The task is to find the pressure that brings the Drude plasma energy of Ir (fcc) to 10.815 eV, within 0.010 eV, with PBEsol calculations in VASP 6.6.1. No settings other than 0, 2.5, 5 and 10 GPa were accessible to the calculations.

The search starts at 0 GPa, which gives 10.679 eV. The value from the first run, made at an extreme setting, lies below the target. With the search thus confined to one side, 5 GPa follows and gives 10.809 eV. This is close enough to the target, and two runs suffice.